## Finding the pressure that gives AlAuTeSe (Pmm2) a set lattice parameter a

The lattice parameter a of AlAuTeSe (Pmm2) depends on the pressure. We look for the setting that gives 3.96 Å, within 0.01 Å. Each run uses r2SCAN+D3(BJ) in VASP 6.6.1. We restrict the search to the settings we can compute, which are 0, 2, 4, 6 and 8 GPa.

The search starts at 0 GPa, with a result of 4.05 Å. Physics points the way here: pressure usually shortens the lattice parameters. With the value too high, we pick 4 GPa. The result is 4.00 Å.

The linear estimate from the last two runs is about 7.2 GPa. The nearest setting we can use is 8 GPa. The result is 3.96 Å. That is close enough to 3.96 Å, and we stop here after three runs.

Here are all the runs in order.

\begin{tabular}{lr}
\hline
pressure (GPa) & a (Å) \\
\hline
0 & 4.05 \\
4 & 4.00 \\
8 & 3.96 \\
\hline
\end{tabular}